### The mean nearest-neighbour distance of crystals that contain bismuth and the selection of a candidate

To find which of 12 crystals that contain bismuth reaches a mean nearest-neighbour distance of 2.61 Å within 0.05 Å, the candidates are calculated one by one with LDA in SIESTA. Listed below is the mean atomic mass of each candidate, which is already known.

| candidate | structure | mean atomic mass (u) |
|---|---|---|
| YBi3Cl12 | Im-3m | 71.33 |
| BaBiClO2 | Cmcm | 82.75 |
| CuBiNCl | R3m | 80.50 |
| Be2BiBr | P3m1 | 76.73 |
| RuBiO3 | cubic perovskite | 71.61 |
| Bi4Te3S3 | R3m | 131.49 |
| Ba2BiSbO6 | C2/m | 70.14 |
| SrHfBi6 | P4/mmm | 190.00 |
| InBi3S6 | R3m | 93.41 |
| AgBiSCl2 | Cmcm | 83.96 |
| InBi | CsCl type | 161.90 |
| CsBiO3 | cubic perovskite | 77.98 |

As earlier results for crystals that contain bismuth show, those with a higher mean atomic mass tend to have a larger mean nearest-neighbour distance, which serves as a guide in choosing candidates.

1. For BaBiClO2, the first candidate, the mean nearest-neighbour distance comes out as 2.50 Å.
2. The result is too low, so the next candidate should have a higher mean atomic mass: InBi3S6, at 93.41 u, which gives 2.73 Å.
3. According to a linear estimate from the last two results, the target lies at a mean atomic mass of about 87.85 u. Among those left, AgBiSCl2 is nearest (83.96 u) and gives 2.64 Å.

Here the tolerance is met, and this crystal is the one that was looked for.